Target: a density of 8.63 g/cm³, within 0.20 g/cm³. Candidates: 13 crystals that contain scandium. Each is calculated in turn with PET-OMat-S in UPET. Each candidate's mean atomic mass, known beforehand, is given below.

| candidate | structure | mean atomic mass (u) |
|---|---|---|
| YScO3 | P3m1 | 36 |
| Sc2GaInN4 | P2/m | 41 |
| Lu2Sc6CN | Fm-3m | 65 |
| ScIn7N8 | C2/m | 60 |
| ScAgSn2O6 | I-42m | 49 |
| KScZr2O6 | Amm2 | 36 |
| LaScGaN3 | P3m1 | 49 |
| Na3LiScNbN4 | Pm | 27 |
| ScNbC2 | R-3m | 40 |
| SrScSi4 | I-4m2 | 41 |
| Sc2GeSnSb2S8 | C222 | 56 |
| Sc6GaTe2 | P-62m | 66 |
| Sc2Hf2Cu3Ag | I4mm | 93 |

Earlier results for crystals that contain scandium show that those with a higher mean atomic mass mostly have a higher density. This guides the choice of candidate.

For Sc6GaTe2, the first candidate, the density comes out as 4.84 g/cm³.

The result falls short of the target, so a crystal with a higher mean atomic mass follows. Sc2Hf2Cu3Ag, with 93 u, gives 8.64 g/cm³.

The result lies within the tolerance, so this is the crystal being sought.